The aim is to determine at which biaxial strain in the (001) plane the density of HfSnS4 (Cmmm) reaches 5.320 g/cm³, within 0.009 g/cm³. This is addressed with calculations at the PBEsol level in VASP. Calculations are available only at -1.5, -0.75, 0, +0.75 and +1.5 %.

Initially, a run is made at +0.75 %. It returns 5.188 g/cm³. Stretching a crystal usually lowers its density, as is known. As the value so far is too low, the search continues with 0 %, which produces 5.235 g/cm³. A linear estimate from the last two runs places the target at about −1.36 %. The run is made at −1.5 %, the nearest available setting, and gives 5.325 g/cm³. This satisfies the tolerance. The search therefore ends, having required three runs in total.